Finding the biaxial strain in the (111) plane that gives OsSi (P2_13) a chosen density

The aim is to set the biaxial strain in the (111) plane so that OsSi (P2_13) reaches a density of 13.190 g/cm³, to within 0.040 g/cm³. Calculations with r2SCAN in VASP are used for this. We can only run the calculations at -2, -1, 0, +1 and +2 %.

A first calculation at 0 % gives 13.405 g/cm³. The result so far is too high. Physics gives a guide here: stretching a crystal usually lowers its density. Following it, we choose +2 % and obtain 13.008 g/cm³. A straight line through the last two runs reaches the target at about +1.1 %. The nearest setting available is +1 %. It gives 13.206 g/cm³. This is within the tolerance, so the search ends.